Search over 11 crystals of space group Cm for a formation energy of -0.97 eV/atom, within 0.05 eV/atom. Method: PBE+D3(BJ). Program: VASP. One candidate per run.

From earlier calculations, the candidates have the following values of volume per atom.

| candidate | volume per atom (Å³) |
|---|---|
| GaSbTeSe2 | 25.418 |
| Sb2Te2Se | 29.246 |
| Ta2Se4S | 21.867 |
| W3MoSe2S6 | 17.932 |
| HfPt2Se5S | 21.389 |
| ZnSn7O8 | 17.358 |
| P2SeS2 | 19.401 |
| ZrHf2Se4S2 | 23.424 |
| Mo3SeS5 | 17.593 |
| Mo4SeS7 | 17.576 |
| Sn2Te2SeS | 27.110 |

In earlier data on crystals of space group Cm, candidates whose volume per atom is larger mostly also have a formation energy that is higher. The next pick relies on this. The first candidate is W3MoSe2S6. Its formation energy is -0.87 eV/atom. Above the target. A smaller volume per atom is needed, so ZnSn7O8 comes next, with 17.358 Å³. Its result is -1.32 eV/atom. That is too low. So the next candidate has a larger volume per atom: Mo3SeS5, with 17.593 Å³. It gives -0.95 eV/atom. This is the one that was looked for, with the target of -0.97 eV/atom met.